This workflow looks for the biaxial strain in the (100) plane that brings the density of PdPtSiGe (Pm) to 10.588 g/cm³, allowing a deviation of 0.020 g/cm³, and answers the question with PBE calculations in the unnamed plane-wave code. No runs can be made between the listed settings, which are -4.5, -3, -1.5 and 0 %.

Starting at 0 %, the workflow obtains 10.436 g/cm³. The latest result is too low. The next setting is taken from the side indicated by the fact that stretching a crystal usually lowers its density, so the search proceeds to -1.5 %, where the value is 10.580 g/cm³. With this, the target of 10.588 g/cm³ is met within the tolerance, and no further runs are needed.